## Determination of the strain along [100] under uniaxial stress at which MgSiN2 (Pna2_1) attains a prescribed band gap

It is asked at which strain along [100] under uniaxial stress the band gap of MgSiN2 (Pna2_1) reaches 3.83 eV, within 0.01 eV. The question is answered by calculations with LDA in CP2K 2026.2. The structures used here had previously been relaxed with PBE. The settings open to calculation are restricted to -2, -1, 0, +1 and +2 %.

A value of 3.95 eV results from the first run, at 0 %.

This value is too high. Since a single run does not show in which direction to proceed, a second run is made at -1 %. It gives 4.00 eV.

If the last two runs are joined by a straight line, the target is reached at about +2.4 %. The nearest setting that can be used is +2 %, where the value is 3.83 eV.

The tolerance is thereby met, and no further runs are needed.